**A target effective hole mass and where to find it among crystals of four elements**

Among 14 crystals of four elements, one is sought whose effective hole mass is 2.773 mₑ within 0.100 mₑ. Calculations with vdW-DF in SIESTA are run on one candidate after another. Relaxation of the structures was done separately, with PBE. Here is the band gap of each candidate, from earlier calculations.

| candidate | structure | band gap (eV) |
|---|---|---|
| Y3Sc2AlN6 | P2/m | 0.3 |
| SnPb4SeS4 | I4mm | 0.5 |
| YScBi2O6 | P3m1 | 2.1 |
| MgZn2CdSe4 | P-42m | 1.5 |
| LiTa2AgO6 | Cmmm | 1.7 |
| La2YScO6 | P3m1 | 3.5 |
| Li2TaNbO6 | C2/c | 3.8 |
| RbK2Mn2F7 | I4/mmm | 1.9 |
| MgZn2CdS4 | P-42m | 2.3 |
| Y4MgZnSe8 | F-43m | 0.9 |
| Li2TaNbO6 | C2/m | 3.6 |
| Sr2LaRuO6 | R-3 | 0.4 |
| LuScGe2O7 | C2 | 4.0 |
| Mg9Zn2CdO12 | C2/m | 3.0 |

The choice is guided by earlier results for crystals of four elements. There, crystals with a larger band gap mostly had a larger effective hole mass.

For Y3Sc2AlN6, the first candidate, the calculation gives 0.391 mₑ. That is below the target. A crystal with a larger band gap should help, so La2YScO6 (3.5 eV) is next, giving 2.857 mₑ. Found it after two runs. The search ends.